We look for the shear strain between [100] and [001] at which the mean nearest-neighbour distance of Cr2In (I4/mmm) reaches 2.486 Å, within 0.003 Å, and answer this with r2SCAN calculations in VASP 6.6.1. At present the workflow accepts just the settings 0, +1.8, +3.6 and +5.4 %.

We start at 0 % and get 2.523 Å. At the outermost setting the first run gives a value that is too high. The remaining candidates all lie on one side, and the next run, with +3.6 %, gives 2.485 Å. The result matches 2.486 Å within the tolerance, and the search stops after two runs.